To find the biaxial strain in the (001) plane at which Ag3Sn (Pmmn) had a volume per atom of 18.06 Å³, within 0.03 Å³, a series of SCAN+rVV10 calculations was run in VASP. Runs could be performed only at -2, -1, 0, +1 and +2 %.

Starting at 0 %, the first result was 18.33 Å³.

The result up to this point had been too high. As stretching a crystal usually gives it more volume, -1 % lay on the side that should correct this, and it gave 18.19 Å³.

Drawing a straight line through the last two results placed the target near -1.9 %. The closest setting available was -2 %, and it gave 18.04 Å³.

Since this fell within the tolerance, the search stopped after three runs.

The complete sequence of runs is summarised in the table that follows.

| strain (%) | volume per atom (Å³) |
|---|---|
| 0 | 18.33 |
| -1 | 18.19 |
| -2 | 18.04 |